This section describes a search among 10 crystals that contain titanium for a maximum zone-centre phonon frequency without LO shift of 864.18 cm⁻¹ (tolerance 20.00 cm⁻¹). Candidates were calculated sequentially with MACE-MPA-0 in MACE 0.3.16.

The table below gives the mean nearest-neighbour distance of each candidate, taken from earlier calculations.

| candidate | mean nearest-neighbour distance (Å) |
|---|---|
| ZrHf2TiS8 (C222) | 2.4667 |
| La2TiFeO6 (Amm2) | 1.9551 |
| ScTiO3 (R-3c) | 2.0247 |
| HfTiNbN3 (Imm2) | 2.1766 |
| Ti7NiSi8 (Cm) | 2.4338 |
| TiCu (Pmma) | 2.6667 |
| TiAl4Co (Amm2) | 2.5693 |
| CaTi2ZnO6 (P4/mmm) | 2.0902 |
| Zr2TiNbO8 (C222) | 2.0470 |
| MgTiO3 (C2/c) | 1.8572 |

Earlier results for crystals that contain titanium show that those with a larger mean nearest-neighbour distance mostly have a lower maximum zone-centre phonon frequency without LO shift, and this trend was used to guide the choice of candidates.

The first candidate is CaTi2ZnO6, for which the maximum zone-centre phonon frequency without LO shift comes out at 777.80 cm⁻¹. Being below the target, this result points to a smaller mean nearest-neighbour distance. La2TiFeO6, with 1.9551 Å, was therefore calculated next and gives 717.89 cm⁻¹. The calculation for La2TiFeO6 runs counter to the rule of thumb, indicating that factors other than the mean nearest-neighbour distance also play a role. As the result falls short of the target, we turned to MgTiO3, whose mean nearest-neighbour distance is smaller (1.8572 Å). The calculated value is 850.70 cm⁻¹. Its value matches the target of 864.18 cm⁻¹ within the tolerance, so this is the crystal being looked for.